It is to be determined at which strain along [010] under uniaxial stress a volume per atom of 33.683 Å³ ± 0.005 Å³ is obtained for CaBr2 (Pnnm). PBE calculations are run in SIESTA for this. Runs may be carried out at -1, -0.5, 0, +0.5 and +1 %, and at no other settings.

A starting run at 0 % yields 33.636 Å³.
Because stretching a crystal usually gives it more volume, a value that is too low indicates on which side the next setting should lie. The setting +1 % was taken and yielded 33.685 Å³.
This result is accepted, as it falls within the tolerance of the target. The search required two runs.